### Screening of crystals of space group P-6m2 for a specified maximum zone-centre phonon frequency without LO shift

We sought to identify which of 14 crystals of space group P-6m2 has a maximum zone-centre phonon frequency without LO shift of 682.7 cm⁻¹, to within 20.0 cm⁻¹, by calculating the maximum zone-centre phonon frequency without LO shift of one candidate at a time with PBEsol in the unnamed plane-wave code.

Earlier calculations provide the volume per atom of each candidate. These are collected in the following table.

| candidate | volume per atom (Å³) |
|---|---|
| HfNb3N4 | 10.66 |
| TaNbCN | 10.96 |
| Ti4AlSiN2 | 12.44 |
| Pb6SeS5 | 31.86 |
| VRuN2 | 9.01 |
| ZrVC2 | 12.72 |
| HfTiGe2 | 17.18 |
| VRuGe | 13.76 |
| TiCo6Mo | 11.02 |
| WN2 | 9.42 |
| Ni2SbAs | 15.39 |
| Al3In | 18.75 |
| NbRuMoC | 13.06 |
| Cr3Ge2 | 13.48 |

In previous work on crystals of space group P-6m2, crystals with a larger volume per atom were found for the most part to have a lower maximum zone-centre phonon frequency without LO shift. This observation informed the order in which candidates were examined.

The initial candidate was WN2, whose maximum zone-centre phonon frequency without LO shift came out at 1092.3 cm⁻¹. With the result above the target, the search moved to HfTiGe2, whose volume per atom is larger at 17.18 Å³, and obtained 310.1 cm⁻¹. Fitting a straight line to the last two results suggests a volume per atom of roughly 13.48 Å³. Cr3Ge2, at 13.48 Å³, is the closest of the candidates left and gave 385.6 cm⁻¹. With the result below the target, the search moved to TaNbCN, whose volume per atom is smaller at 10.96 Å³, and obtained 692.7 cm⁻¹. As the value lies within the tolerance, this is the crystal sought, found after four runs.